### Finding a crystal with a given band gap among crystals of space group P6_3mc

Suppose we want a crystal with a band gap of 3.726 eV, give or take 0.200 eV, among 12 crystals of space group P6_3mc. We calculate the band gap of the candidates one by one with r2SCAN+rVV10, using VASP 6.6.1. Keep in mind that a different method, r2SCAN, was used to relax the crystal structures before these calculations were done. To guide the search, we can use the mean atomic mass of each candidate, which is already known and given in the table.

<table>
<tr><th>candidate</th><th>mean atomic mass (u)</th></tr>
<tr><td>ZnTe</td><td>96.49</td></tr>
<tr><td>ZnS</td><td>48.72</td></tr>
<tr><td>Ca2SiO4</td><td>24.61</td></tr>
<tr><td>GaAl3N4</td><td>25.84</td></tr>
<tr><td>CsTaSe3</td><td>110.15</td></tr>
<tr><td>ZnO</td><td>40.69</td></tr>
<tr><td>TiC</td><td>29.94</td></tr>
<tr><td>MgHgSe2</td><td>95.71</td></tr>
<tr><td>AlB3N4</td><td>14.43</td></tr>
<tr><td>TaC</td><td>96.48</td></tr>
<tr><td>SiGe</td><td>50.36</td></tr>
<tr><td>ZnSe</td><td>72.18</td></tr>
</table>

A useful guide here comes from earlier results for crystals of space group P6_3mc. In these, a higher mean atomic mass is mostly found together with a smaller band gap, and we chose candidates accordingly.

1. The first candidate is MgHgSe2, and its band gap comes out as 0.609 eV.
2. That lies below the target, so we move to TiC, which has a lower mean atomic mass of 29.94 u. The calculation gives 0.314 eV.
3. Against the rule of thumb, TiC takes us further from the target. The mean atomic mass is clearly not the whole story, but the search goes on. Since we are below the target, we look for a lower mean atomic mass. For AlB3N4 it is 14.43 u, and the result is 5.521 eV.
4. A straight line through the last two results puts the target at a mean atomic mass of about 19.78 u. Of the candidates left, Ca2SiO4 comes nearest, with 24.61 u, and it gives 3.727 eV.

This crystal is therefore the one we set out to find, with 3.726 eV as the target, and no further candidates needed checking.